Which of 14 crystals that contain manganese has a longitudinal speed of sound of 4.596 km/s, within 0.100 km/s? The longitudinal speed of sound is calculated with MACE-MPA-0 in MACE, one candidate at a time.

Previous calculations supply the volume per atom for all candidates. They are collected in the following table.

```
candidate     structure  volume per atom (Å³)
Mn2TeSe             R3m                  29.5
Mn2Ni4AuPd         Pmmm                  13.1
LaMg2Mn          P4/mmm                  23.5
MnMoAsP            P3m1                  14.2
MnNi6Pd          P4/mmm                  11.8
Li2MnSnS4         I-42m                  22.1
Mn3FeRu12         Im-3m                  13.5
MnCo2Ni4PtB8         Cm                   8.3
HfMnSi             Cmcm                  15.1
MnFe2             P-3m1                  11.3
Mn2InCuTe4        I-42m                  31.9
MnCo2Ni5           Cmmm                  11.2
MnFe2Ni5           Cmmm                  11.3
Mn2Fe3Co3          Pmma                  11.5
```

Earlier results hold a useful trend for crystals that contain manganese. Their longitudinal speeds of sound mostly fall as their volumes per atom rise, so a larger volume per atom points to a lower longitudinal speed of sound, and this guides the choice.

The first candidate is MnFe2, with a longitudinal speed of sound of 5.253 km/s. The value exceeds the target. A crystal with a larger volume per atom is next, HfMnSi with 15.1 Å³, and it gives 5.198 km/s. This is too high, so the next candidate has a larger volume per atom: Li2MnSnS4, at 22.1 Å³. It gives 4.634 km/s. This crystal is the one sought, and the search ends.